Here I determine, with GLLB-SC calculations in GPAW 26.7.0, the strain along a shortest lattice vector under uniaxial stress at which InSe (single layer) has a minimum direct gap of 2.638 eV within 0.010 eV. I used structures that had been relaxed beforehand with r2SCAN. Only the settings -0.8, 0, +0.8 and +1.6 % can be calculated here.

The first run, at 0 %, gives 2.711 eV. That is too high, and from one run I cannot tell which way to go, so I make a second run at +1.6 %. It gives 2.566 eV.

The last two runs, joined by a straight line, point to about +0.81 %. I take +0.8 % as the nearest setting and obtain 2.636 eV. This meets the target: at +0.8 % the value is 2.636 eV, after three runs.